Using PBEsol in Quantum ESPRESSO, we look for the pressure at which the lattice parameter a of CsHgF3 (cubic perovskite) comes to 4.514 Å, with a tolerance of 0.009 Å. Our runs are limited to the settings 0, 2.5, 5 and 10 GPa.

At 0 GPa, our first run yields 4.576 Å. So far the result is too high. We know that pressure usually shortens the lattice parameters. This points to 2.5 GPa, which yields 4.517 Å. This lies within the tolerance of the target, so the search ends after two runs.